Which of the crystals of space group P2_1/m reaches a target formation energy

The target is a formation energy of 0.41 eV/atom, with a tolerance of 0.09 eV/atom. We compute candidates from 13 crystals of space group P2_1/m one after the other, using PBEsol in the unnamed code.

For each candidate we already know the mean atomic mass, given below:

| candidate | mean atomic mass (u) |
|---|---|
| HfTaSi4 | 79 |
| HfVSi2 | 71 |
| Ni2SiGe | 55 |
| InBiS2 | 97 |
| AgMo | 102 |
| Si2GeN4 | 26 |
| Sc2Si2O7 | 23 |
| CoNiRu | 73 |
| Mg2CdO3 | 35 |
| Pd4SiGe3 | 84 |
| Pd2SiGe | 78 |
| GeSO3 | 31 |
| FeCo | 57 |

Earlier results indicate that, among crystals of space group P2_1/m, the formation energy is mostly higher when the mean atomic mass is higher. We let this guide the search. Candidate one is Pd2SiGe, which yields -0.57 eV/atom. This is too low, so we take a crystal with a higher mean atomic mass next: AgMo, whose mean atomic mass is 102 u. It gives 0.38 eV/atom. This crystal is the one the search looks for, and the search ends after two runs.